### Searching over the strain along [001] under uniaxial stress for a wanted volume per atom in Y2SiGeO7 (Cm)

We look for the strain along [001] under uniaxial stress that brings the volume per atom of Y2SiGeO7 (Cm) to 13.82 Å³ (tolerance 0.01 Å³), calculating with PBE in VASP 6.6.1. Only a fixed set of settings can be run here: -1.5, -0.75, 0, +0.75 and +1.5 %.

A first run at 0 % comes out at 13.89 Å³. So far the result is too high. We know that stretching a crystal usually gives it more volume. That points to -1.5 %, which gives 13.82 Å³. Close enough to the target of 13.82 Å³. The search ends after two runs.